# The search for a specified effective hole mass among crystals of space group R3m

Which of 11 crystals of space group R3m has an effective hole mass of 0.9 mₑ, to within 0.1 mₑ? To answer this, the effective hole mass is calculated for one candidate at a time, with PBE in Quantum ESPRESSO.

Earlier calculations give the minimum direct gap for every candidate, as set out in the following table.

\begin{tabular}{lr}
\hline
candidate & minimum direct gap (eV) \\
\hline
AlGaSbP & 0.285 \\
Al4InSb5 & 0.627 \\
KLaTeS & 2.220 \\
Sc3GaInN5 & 1.760 \\
YSc3InN5 & 1.358 \\
Ga3InP4 & 0.874 \\
AlGaIn2P4 & 0.812 \\
Al6GaP7 & 2.118 \\
ScBiO3 & 3.450 \\
Al2In3As2P3 & 0.495 \\
KNO3 & 3.003 \\
\hline
\end{tabular}

Earlier results for crystals of space group R3m show that those with a larger minimum direct gap mostly have a larger effective hole mass. This guides the choice of the next candidate. The first candidate is KNO3, whose effective hole mass comes out as 3.9 mₑ. The result is above the target. We therefore move to a smaller minimum direct gap and take AlGaSbP (0.285 eV), which gives 0.1 mₑ. The last two results, taken on a straight line, point to a minimum direct gap of about 0.857 eV. We therefore take Ga3InP4, whose minimum direct gap of 0.874 eV is nearest, and obtain 0.2 mₑ. Since the value falls short of the target, the next candidate should have a larger minimum direct gap. This is YSc3InN5, at 1.358 eV, which yields 0.4 mₑ. Assuming a straight line through the last two results gives an estimated minimum direct gap of 2.568 eV. Of the candidates still open, KLaTeS, with 2.220 eV, is closest. It gives 0.6 mₑ. At this point the search stops. To fit, a crystal would need a minimum direct gap somewhere between 2.220 eV and 3.003 eV, as the rule behind the search and the values obtained so far suggest. None of the untried candidates has a minimum direct gap in that interval. The nearest value was 0.6 mₑ, for KLaTeS.